The question is at which thickness of a film with (11-20) faces the minimum direct gap of ZnCdSeS (R3m) equals 2.695 eV, to within 0.020 eV. It is answered by HSE06@PBE calculations carried out in GPAW. Structures used in these calculations had been relaxed with PBEsol. Runs are available only at the following settings: 6, 8, 10 and 12 Å.

The first run is made at 12 Å and gives 2.351 eV. First run: boundary setting, value too low. Consequently only one direction is open. The next run, with 10 Å, returns 2.492 eV.

Moving further in the same direction, to 8 Å, gives 2.701 eV. The result agrees with the target of 2.695 eV within the tolerance. The search is complete after three runs.